Which biaxial strain in the (111) plane brings the product of resistivity and mean free path of NbC (rock salt) to 7.173 ×10⁻¹⁶ Ω m², within 0.009 ×10⁻¹⁶ Ω m²? Calculations with PBEsol in the unnamed plane-wave code can answer this. Calculations can only be run at the following settings: -0.8, 0, +0.8 and +1.6 %.

At 0 %, the calculation gives 7.083 ×10⁻¹⁶ Ω m². That is too low, and a single run does not show which way to go, so the next run was at -0.8 %. It gave 6.995 ×10⁻¹⁶ Ω m². Linearly, the target would be reached at about +0.82 %. The nearest setting available is +0.8 %, and it yields 7.147 ×10⁻¹⁶ Ω m². That moved toward the target without reaching it. Continuing in the same direction to +1.6 % gave 7.170 ×10⁻¹⁶ Ω m². With the result inside the tolerance, the search stops at this point.